# Searching crystals that contain niobium for a given minimum direct gap

A minimum direct gap of 1.1 eV, to within 0.1 eV, is wanted from among 10 crystals that contain niobium. The minimum direct gap is worked out in VASP with r2SCAN+rVV10, one crystal at a time. Crystal structures were relaxed with PBE+D3(BJ) before these calculations.

The table lists the mean atomic mass of each candidate, which is already known.

| candidate | structure | mean atomic mass (u) |
|---|---|---|
| NbBiC2 | R3m | 81.5 |
| TaNbMo2O11 | R3m | 42.8 |
| NbReSe2S2 | Cm | 83.5 |
| Nb2PbBi2O9 | I4/mmm | 68.2 |
| Nb2PbSb2O9 | I4/mmm | 55.8 |
| KNbSb2O6 | P4mm | 47.2 |
| LiNbSb2O6 | P4mm | 43.9 |
| NbBiSe2S2 | Pm | 87.3 |
| NbF5 | I4/m | 31.3 |
| Nb2O5 | Pmmn | 38.0 |

Earlier results for crystals that contain niobium show that those with a higher mean atomic mass mostly have a smaller minimum direct gap. This guides the choice here, though the rule is drawn from crystals that contain niobium only.

The search starts with TaNbMo2O11, whose minimum direct gap comes out at 2.8 eV.

Too high. The next candidate should have a higher mean atomic mass, so Nb2PbBi2O9 (68.2 u) is tried. It gives 2.5 eV.

Since the value is too high, NbBiSe2S2 is chosen for its higher mean atomic mass of 87.3 u. Its result is 0.3 eV.

Linear estimate from the last two results: a mean atomic mass of about 80.4 u. The closest remaining candidate is NbBiC2, at 81.5 u. It gives 1.1 eV.

That result meets the target of 1.1 eV, and the search stops after four runs.